### Reaching a wanted in-plane stress in SiC (zinc blende): a scan of the biaxial strain in the (001) plane

Using PET-MAD-S 1.6 in UPET 0.3.1, we search for the biaxial strain in the (001) plane that gives SiC (zinc blende) an in-plane stress of -2.245 GPa, within 0.400 GPa. The choice is limited to -1, -0.5, +0.5 and +1 %, because runs were possible only at these settings.

We start at +1 %, which gives 3.814 GPa. Up to this point the value was too high. It is known that more stretching needs more tensile stress, so the search moved to +0.5 % and obtained 1.936 GPa.

A linear estimate from the last two runs puts the target at about -0.61 %, so the next run is at -0.5 %, the nearest setting available. It gives -1.989 GPa. This is within the tolerance, so the search ended after three runs.